# Search for the biaxial strain in the (100) plane at which KNaTaNbO6 (Pmmm) reaches a set density

The question is at which biaxial strain in the (100) plane the density of KNaTaNbO6 (Pmmm) reaches 5.60 g/cm³, within 0.01 g/cm³. I answer it with MACE-MPA-0 calculations in MACE. My calculations are restricted to the settings -2.4, -1.6, -0.8 and 0 %, so I cannot evaluate any value in between.

My first calculation is at 0 %, with a result of 5.52 g/cm³. The result so far is too low. Since stretching a crystal usually lowers its density, I move to −0.8 %, which gives 5.60 g/cm³. This is within the tolerance, so I stop here.